Searching crystals of space group P3m1 that contain oxygen for a wanted Fermi velocity

The task is to find a crystal with a Fermi velocity of 4.709 ×10⁵ m/s among 13 crystals of space group P3m1 that contain oxygen. A result within 0.100 ×10⁵ m/s counts. We run PBEsol in Quantum ESPRESSO, one candidate at a time.

Before we start, here is the volume per atom of each candidate, taken from earlier calculations.

```
candidate  volume per atom (Å³)
CoHgSeO                   17.08
GaAgSO                    16.26
InCuO2                    13.48
LiCuO2                     9.40
VPbCO                     15.51
TaWCO                     12.46
WMoCO                     11.92
GaAuSO                    16.31
NbWCO                     12.48
GaCuSO                    14.81
AlCuO2                    10.92
ZnHgSeO                   18.69
Tl2CO                     18.23
```

Among crystals of space group P3m1 that contain oxygen, a larger volume per atom mostly goes with a higher Fermi velocity. This guides our choice. The first candidate is LiCuO2. Its Fermi velocity comes out at 1.259 ×10⁵ m/s. With the result below the target, the search moved to Tl2CO, whose volume per atom is larger at 18.23 Å³, and obtained 4.719 ×10⁵ m/s. This crystal is the one we were looking for.